We want to find the strain along [001] under uniaxial stress at which WO3 (ReO3 type) has a uniaxial stress of 6.820 GPa, within 1.000 GPa. The runs are done with PBEsol in Quantum ESPRESSO 7.5. Keep in mind that calculations are available only at -2, -1, +1 and +2 %, so the answer has to be one of these settings.

We start at −2 % and obtain −14.421 GPa. So far the result is too low. Recall that more stretching needs more tensile stress. Following that, we try −1 % next and obtain −6.826 GPa. The linear estimate through the last two runs is about +0.8 %. At +1 %, the nearest setting available, the result is 6.187 GPa. This is within the tolerance, so the search stops here.